**Search among crystals of space group Pm-3m that contain oxygen for a chosen bulk modulus**

We searched 9 crystals of space group Pm-3m that contain oxygen for one with a bulk modulus of 110.17 GPa, to within 3.00 GPa. Candidates were calculated one after the other with PBEsol in the unnamed code.

From earlier calculations, the mean nearest-neighbour distance of each candidate is known. We list these values here.

| candidate | mean nearest-neighbour distance (Å) |
|---|---|
| La3ZrO | 2.7084 |
| SbO | 2.3104 |
| La4O | 2.7611 |
| Ca3MgO | 2.6621 |
| ZnCd3O4 | 2.3041 |
| Lu3MgO | 2.5155 |
| La3ScO | 2.7263 |
| Mg3SnO | 2.3540 |
| Y3InO | 2.5555 |

Earlier results for crystals of space group Pm-3m that contain oxygen show that those with a larger mean nearest-neighbour distance mostly have a lower bulk modulus. We use this to guide the choice of candidates.

Starting with Mg3SnO, we obtain a bulk modulus of 74.09 GPa. This is too low, so the next candidate should have a smaller mean nearest-neighbour distance. We chose ZnCd3O4, with a mean nearest-neighbour distance of 2.3041 Å, which gives 152.50 GPa. Fitting a straight line to the last two results gives a mean nearest-neighbour distance of about 2.3310 Å for the target. The next candidate is SbO (2.3104 Å), the nearest one remaining, which gives 118.02 GPa. We ended the search at this point. Both the values obtained so far and the rule used to pick candidates indicate that the wanted crystal should have a mean nearest-neighbour distance between 2.3104 Å and 2.3540 Å. No candidate left untried lies in this window. The nearest value came from SbO (118.02 GPa).